## Selecting crystals of space group F-43m by their volume per atom

We sought the crystal among 12 crystals of space group F-43m whose volume per atom is 14.40 Å³, within 0.50 Å³. The volume per atom was calculated for one candidate at a time with SevenNet-0 in SevenNet.

The mean atomic mass of each candidate is already known and is listed below.

| candidate | mean atomic mass (u) |
|---|---|
| NaSrLaTeO6 | 47 |
| Lu4CdPd | 153 |
| LiYbRhSb | 101 |
| MgZnIn4S8 | 58 |
| NaLaZrHfO6 | 53 |
| BaMgCdTeO6 | 50 |
| TaTeS | 114 |
| ZrHfMo4 | 109 |
| Li4CoF7 | 18 |
| Au4PbBi | 201 |
| AlCuAgPt | 98 |
| Nb4AlTe8 | 109 |

The search is guided by a trend seen in earlier results for crystals of space group F-43m. In these, a higher mean atomic mass is mostly accompanied by a larger volume per atom. The first calculation, for MgZnIn4S8, gave 22.59 Å³. Since the value was above the target, we chose a crystal with a lower mean atomic mass. The choice was Li4CoF7, at 18 u, which gave 12.36 Å³. Drawing a straight line through the last two results gives a mean atomic mass of about 26 u for the target. We chose NaSrLaTeO6, at 47 u, and obtained 13.66 Å³. From the last two results, a linear estimate puts the target at a mean atomic mass of roughly 64 u. Among those left, NaLaZrHfO6 is nearest with 53 u. It yielded 14.16 Å³. It is therefore the crystal that was looked for. The search required four runs.